This section follows a search for the biaxial strain in the (001) plane that gives Si5SnC6 (Cm) a mean nearest-neighbour distance of 1.8987 Å, within 0.0010 Å, the mean nearest-neighbour distance being calculated with GFN1-xTB in tblite 0.8.0. The calculations, however, can be carried out only at the settings -3, -2, -1 and 0 %, and the answer must therefore be sought among these values.

The first run, at 0 %, gives 1.9280 Å.
It is known that stretching a crystal usually moves its atoms apart. With the current value too high, this fixes the side on which the search must continue, and the run with -2 % returned 1.9085 Å.
Taking the last two results as lying on a straight line gives an estimate of about -3.0 % for the target. The closest setting available is -3 %, where the calculation gives 1.8982 Å.
That is close enough to 1.8987 Å, so no further run is needed.